Finding a crystal with a set electronic permittivity among crystals of space group P4mm

Which of 11 crystals of space group P4mm has an electronic permittivity of 3.129, within 0.100? The search answers this by calculating one candidate at a time with PBE in Quantum ESPRESSO. The table shows the band gap for each candidate. These values were obtained in earlier calculations.

| candidate | band gap (eV) |
|---|---|
| BaTiO3 | 1.8 |
| CsTlBrF | 2.8 |
| TiPbSO2 | 1.1 |
| CsRbClF | 4.8 |
| TiGeO3 | 1.8 |
| PbZrO3 | 2.2 |
| RbNaHI | 3.3 |
| HfPbO3 | 2.3 |
| SrTiO3 | 1.9 |
| CaTiO3 | 2.4 |
| Cs2Na2TeS | 2.0 |

Among crystals of space group P4mm, a larger band gap mostly goes with a lower electronic permittivity. The search uses this to pick candidates.

The first candidate is CsRbClF. Its electronic permittivity comes out as 2.179.

Too low a value calls for a smaller band gap. The next candidate is RbNaHI, at 3.3 eV. The result is 2.780.

The last two results define a straight line. It reaches the target at a band gap of about 2.4 eV. CaTiO3 is nearest among those left, at 2.4 eV, and it gives 4.739.

By a straight line through the last two points, the target lies near a band gap of 3.1 eV. Of the candidates left, CsTlBrF is closest, with 2.8 eV. It yields 3.134.

The tolerance is met. The search ends after four runs.